Candidates are taken from 14 crystals that contain nitrogen and calculated one by one with CP2K at the LDA level, until one has a bulk modulus within 7.0 GPa of 139.1 GPa. The formation energy of each candidate is known from earlier calculations:

| candidate | formation energy (eV/atom) |
|---|---|
| ScAlN2 (R-3m) | -1.96 |
| ZnSiN2 (P3m1) | -0.83 |
| GaInSbN (P3m1) | 0.01 |
| B2AsN (P3m1) | -0.06 |
| GaAlN2 (R3m) | -0.56 |
| Ga3InAsN3 (Cm) | -0.27 |
| MgGeN2 (R3m) | -0.66 |
| In3AsPN (P3m1) | -0.03 |
| Zn2GaPN4 (I-4) | -0.78 |
| Al3PN2 (Imm2) | -1.20 |
| BN (P-6m2) | -1.57 |
| VN (rock salt) | -1.48 |
| Sc4CN3 (Pm-3m) | -1.84 |
| AlNO4 (I-4) | -1.39 |

For crystals that contain nitrogen, earlier results indicate that the bulk modulus is mostly lower where the formation energy is higher. Candidates are selected accordingly.

1. AlNO4 is calculated first. Result: 56.7 GPa.
2. Too low. Next candidate with a lower formation energy: ScAlN2 (-1.96 eV/atom), result 243.0 GPa.
3. A straight line through the last two results puts the target at a formation energy of about -1.64 eV/atom. Of the candidates left, BN comes nearest, at -1.57 eV/atom, and it gives 139.9 GPa.

This is the crystal being searched for, and the search ends.